Our task is to find the biaxial strain in the (0001) plane at which MoSe2 (P6_3/mmc) has a band gap of 0.674 eV, within 0.005 eV. Calculations with LDA, run in Quantum ESPRESSO 7.5, will answer it. Only the settings -1.5, -0.75, 0, +0.75 and +1.5 % are open to calculation, and no values in between can be tried.

Our first calculation is made at 0 %. It gives 0.699 eV. Too high, then. One point says nothing about direction, so we add a run at −0.75 % and obtain 0.729 eV. The last two points, joined by a straight line, reach the target at about +0.62 %. At +0.75 %, the nearest setting, the result is 0.672 eV. That is close enough to the target of 0.674 eV, so we stop.